Search over biaxial strain in the (0001) plane for Nb2WC3 (P-3m1). Target volume per atom: 11.132 Å³ ± 0.030 Å³. Method PBE, program VASP 6.6.1. Runs are possible only at -2, -1, 0, +1 and +2 %.

Starting at 0 %: 10.987 Å³.

Current result: too low. Because stretching a crystal usually gives it more volume, +2 % is the setting to try next. The run gives 11.260 Å³.

Straight-line estimate: +1.1 %. Next run at +1 %, the nearest available, returns 11.122 Å³.

This is within tolerance of the target, so the search ends.